The target is an electron affinity of 4.8 eV for Bi2Te3 (single layer), with a tolerance of 0.1 eV. The setting varied is share of Te replaced by S. Each run is a PBE calculation in VASP 6.6.1. Only 0, 33.3, 50, 83.3 and 100 % can be used as settings.

The first calculation is done at 0 %. It gives 4.5 eV. An extreme setting was tried first. The value it gave was too low. Only one direction is left open. With 33.3 %, the value is 4.8 eV. The search ends here, after two runs. The result is within the tolerance.